# Finding the biaxial strain in the (010) plane that gives Zn4TeSeS2 (Pmm2) a chosen volume per atom

We want the biaxial strain in the (010) plane at which Zn4TeSeS2 (Pmm2) has a volume per atom of 22.482 Å³, within 0.040 Å³. To find it, runs are made with MACE-MPA-0 in MACE 0.3.16. A run may be requested at -3, -2, -1 and 0 %, but not at any other setting.

The search starts at 0 %. The result there is 23.275 Å³.
So far the result is too high. Given that stretching a crystal usually gives it more volume, the setting on the side indicated is -1 %, and it yields 22.994 Å³.
A linear estimate from the last two runs puts the target at roughly -2.8 %. We therefore run at -3 %, the closest available setting, and obtain 22.466 Å³.
The value lies inside the tolerance, so the search finishes with three runs.